Our goal here is a volume per atom of 15.457 Å³ for Pt3Sn (Cu3Au type), within 0.030 Å³. We vary the pressure and calculate each setting with PET-OMAD-S in UPET. Here the calculations cover 0, 2, 4 and 8 GPa and no other settings.

We begin with 0 GPa, which gives 16.042 Å³. Right now we are too high. Here the physics helps: pressure lowers the volume per atom. That points us to 4 GPa, which gives 15.742 Å³. Fitting a straight line to the last two results, we land at roughly 7.8 GPa. The closest setting is 8 GPa, and there we get 15.457 Å³. That is within the tolerance, so we stop here after three runs.